Crystals that contain aluminium: search by volume per atom

Among 11 crystals that contain aluminium, we look for a volume per atom of 12.43 Å³, within 0.70 Å³. One candidate at a time, LDA calculations in VASP give the volume per atom. For each candidate we already know the mean atomic mass, as listed below.

| candidate | structure | mean atomic mass (u) |
|---|---|---|
| MnCrAl2 | Heusler | 40 |
| AlB5PN5 | P3m1 | 15 |
| AlRuBi2O6 | I4/m | 64 |
| TiTaAl6 | P4/mmm | 49 |
| GaAlN2 | P-4m2 | 31 |
| GaAlSb2 | P-4m2 | 85 |
| TiAl5CoMo | P4/mmm | 42 |
| AlCu6Ir | R-3m | 75 |
| AlInCu2Te4 | I-4 | 97 |
| AlGaP2O8 | C2 | 24 |
| LiAlPbP2 | Pmmm | 61 |

The choice of candidates follows earlier results for crystals that contain aluminium, in which those with a higher mean atomic mass mostly show a larger volume per atom.

We start with GaAlN2, which gives 10.69 Å³. This is too low, so we move to a crystal with a higher mean atomic mass: TiAl5CoMo, with 42 u. It gives 14.01 Å³. Fitting a straight line to the last two results gives about 37 u for the mean atomic mass. The closest candidate left is MnCrAl2 (40 u), which yields 12.48 Å³. That makes this crystal the one we want, and we stop here.